Identification of a crystal of prescribed Young's modulus among crystals that contain tantalum

For 11 crystals that contain tantalum, the Young's modulus is computed one by one with PET-OMat-S using UPET, until a value of 220 GPa within 10 GPa is found.

The formation energy of each candidate is known from earlier calculations and is listed in the following table.

\begin{tabular}{lrr}
\hline
candidate & structure & formation energy (eV/atom) \\
\hline
Ta2NbN3 & P6\_3/mmc & -0.96 \\
Ta8Co3Ni & P422 & -0.24 \\
TaGaSi & P3\_212 & -0.26 \\
Ta2CrMoN4 & P3m1 & -0.60 \\
HfTaSiGe & P2\_1/m & -0.48 \\
TaNb2MoAs8 & Pm & -0.40 \\
TiTa3B4 & Pm-3m & -0.63 \\
TaNbN2 & P-3m1 & -0.95 \\
TaSnPbC & P3m1 & 0.71 \\
Ta2Nb3CN4 & I4/mmm & -0.88 \\
HfTa2Mo3C6 & Pm & -0.35 \\
\hline
\end{tabular}

In earlier results for crystals that contain tantalum, the formation energy and the Young's modulus mostly change in opposite directions: a higher formation energy is accompanied by a lower Young's modulus. The choice of candidates follows this trend.

For Ta2NbN3, the first candidate, a Young's modulus of 455 GPa is calculated.

Too high a value calls for a higher formation energy, and Ta8Co3Ni, with -0.24 eV/atom, is calculated next, yielding 185 GPa.

A straight line through the last two results puts the target at a formation energy of about -0.33 eV/atom. Of the candidates left, HfTa2Mo3C6 comes nearest, at -0.35 eV/atom. It gives 369 GPa.

A straight line through the last two results puts the target at a formation energy of about -0.26 eV/atom. Of the remaining candidates, TaGaSi comes nearest (-0.26 eV/atom) and gives 219 GPa.

The target, 220 GPa, is met by this crystal, which is therefore the one sought.